**Target volume per atom of ZrHfO4 (P4/mmm): search over pressure**

Calculations with MACE-MPA-0 in MACE 0.3.16 were used to determine the pressure at which the volume per atom of ZrHfO4 (P4/mmm) reaches 10.751 Å³, within 0.030 Å³. No settings other than 0, 5, 10 and 15 GPa were considered in the calculations.

The value obtained in the first run, at 5 GPa, is 10.942 Å³. The next run used 15 GPa, which gave 10.567 Å³. This setting was chosen on the side indicated by physics, since pressure lowers the volume per atom and the preceding value was too high. A straight line through the last two runs reaches the target at about 10.1 GPa. The nearest available setting is 10 GPa, which gives 10.745 Å³. With 10.745 Å³ at 10 GPa, the target is reached. The search required three runs.